### Which pressure gives Si2C3 (R3m) the right mean nearest-neighbour distance

Here we're looking for the pressure that gives Si2C3 (R3m) a mean nearest-neighbour distance of 1.7254 Å, within 0.0006 Å. The calculations are done with r2SCAN+rVV10 in VASP 6.6.1. The runs are limited to 0, 2, 4 and 6 GPa, with nothing in between.

At 0 GPa, the result is 1.7299 Å.

We know that pressure usually brings the atoms closer together. With the current value too high, the sensible next step is 2 GPa, and that gives 1.7251 Å.

That's within the tolerance of the target, so we can stop here.